The aim is to establish, by spline MEAM calculations in LAMMPS 22 Jul 2025, the strain along [111] under uniaxial stress at which the mean nearest-neighbour distance of Mo (bcc) equals 2.7281 Å to within 0.0007 Å. Calculations can only be run at the following settings: 0, +1, +2 and +3 %.

Starting at +1 %, the value obtained is 2.7383 Å. The value is above the target. With only one point the direction is unknown, so we tried 0 %, which gives 2.7431 Å. The last two runs, joined by a straight line, point to about +3.1 %. The run at +3 %, the nearest available, gives 2.7286 Å. That is close enough to the target, and the search stops at this point.